The mean nearest-neighbour distance of 9 crystals of space group R3 is calculated one candidate at a time, with PET-OMat-S in UPET, until one comes within 0.020 Å of 2.056 Å. The candidates and their known mean atomic mass are listed below.

```
candidate	mean atomic mass (u)
Mg2TiSiO6	22.1
GaIn2BiSe6	98.2
HfTiCd2O6	54.7
Na2HfMoO6	41.6
HfFe2PbO6	59.3
TiFe2PbO6	46.3
ScAlFe2O6	28.0
AlFeBi2O6	59.7
Ni4Si3Ge	49.0
```

The choice was guided by a trend found in earlier results for crystals of space group R3: where the mean atomic mass is higher, the mean nearest-neighbour distance is mostly larger as well. Starting with ScAlFe2O6, the calculated value is 1.961 Å. This result is too low, so a crystal with a higher mean atomic mass is taken next: Na2HfMoO6, with 41.6 u. It gives 2.042 Å. This crystal is therefore the one sought.